**Finding the biaxial strain in the plane normal to [001] that gives PbO (P4/nmm) a chosen band gap**

PBEsol calculations in the unnamed code are used to find the biaxial strain in the plane normal to [001] at which the band gap of PbO (P4/nmm) equals 0.95 eV to within 0.01 eV. Runs are available at 0, +0.6, +1.2, +1.8 and +3 % and at no other settings.

The search opens with a run at +3 %, which gives 1.14 eV. With the first run at a limit of the range and its value too high, the remaining choices all lie on one side. The run at +1.8 % yields 1.05 eV. A straight line through the last two runs reaches the target at about +0.47 %. The nearest available setting is +0.6 %, which gives 0.95 eV. With this result inside the tolerance, we stop after three runs.